Among 16 films with (11-20) faces, a crystal with an ionisation energy of 4.613 eV is sought, within a tolerance of 0.100 eV. Each candidate is calculated in turn, with revPBE in GPAW. The structures used here are those obtained from a relaxation with PBEsol.

The band gap of each candidate is known from earlier calculations and is listed below.

| candidate | crystal structure | film | band gap (eV) |
|---|---|---|---|
| CdPbSeS(11-20) | R3m | 8.1 Å | 1.32 |
| Y2H2C(11-20) | P-3m1 | 7.3 Å | 0.15 |
| ZnSnTeC(11-20) | R3m | 3.8 Å | 1.35 |
| BN(11-20) | wurtzite | 10.2 Å | 4.08 |
| ZnCdTeSe(11-20) | P3m1 | 4.3 Å | 2.76 |
| MgCd2AsP(11-20) | P3m1 | 8.4 Å | 0.22 |
| MgZnHgS3(11-20) | P3m1 | 7.9 Å | 1.98 |
| MgZn2HgS4(11-20) | P3m1 | 9.8 Å | 1.95 |
| CdZnS2(11-20) | P3m1 | 3.9 Å | 2.90 |
| ZnHgSe2(11-20) | P3m1 | 8.3 Å | 1.38 |
| Ga2AsP(11-20) | P3m1 | 7.8 Å | 1.65 |
| YCuO2(11-20) | R-3m | 7.0 Å | 2.14 |
| AlN(11-20) | wurtzite | 7.8 Å | 2.83 |
| Mg2ZnS3(11-20) | P-3m1 | 9.1 Å | 1.16 |
| Zn2PI(11-20) | R3m | 4.0 Å | 2.78 |
| Pb2SeS(11-20) | R-3m | 4.3 Å | 1.69 |

In earlier work on films with (11-20) faces, crystals with a larger band gap have mostly shown a higher ionisation energy. The next candidate is chosen with this in mind.

1. The search began with BN(11-20). Its ionisation energy came out as 6.572 eV.
2. The value lies above the target. The next calculation was for YCuO2(11-20), which has a smaller band gap (2.14 eV), and the result was 3.789 eV.
3. A linear estimate from the last two results placed the target at a band gap of about 2.71 eV. The nearest candidate left was ZnCdTeSe(11-20) (2.76 eV), which gave 5.587 eV.

The search ends here without a match. On the results so far and the rule that guided the search, the wanted crystal should have a band gap between 2.14 eV and 2.76 eV, yet none of the untried candidates falls in that range. The closest result was that of YCuO2(11-20), at 3.789 eV.